Screening crystals that contain oxygen for a given band gap

We searched 10 crystals that contain oxygen for one with a band gap of 0.46 eV, to within 0.10 eV. Candidates were calculated one after the other with revPBE+D3(BJ) in CP2K.

Below, the candidates are listed together with their mean nearest-neighbour distance from earlier calculations.

| candidate | structure | mean nearest-neighbour distance (Å) |
|---|---|---|
| CO2 | I-42d | 1.4103 |
| Ge2N2O | Cmc2_1 | 1.8019 |
| Ca12BiSb3P2O3 | Fmm2 | 2.5937 |
| RbAgO | P4/nmm | 2.2683 |
| RbNaI2O8 | R-3m | 2.0034 |
| GeO2 | Ima2 | 1.7546 |
| Mg3ZnO4 | R-3m | 2.1146 |
| SrSeO4 | F-43m | 1.9193 |
| SiGeO4 | P321 | 1.6733 |
| Na2CaOF2 | P4/mmm | 2.3058 |

Earlier results for crystals that contain oxygen show that those with a larger mean nearest-neighbour distance mostly have a smaller band gap. We use this to guide the choice of candidates.

Starting with SiGeO4, we obtain a band gap of 3.75 eV. Too high a value calls for a larger mean nearest-neighbour distance. The next candidate is RbAgO, at 2.2683 Å, and it gives 0.40 eV. This crystal satisfies the target of 0.46 eV, which ends the search.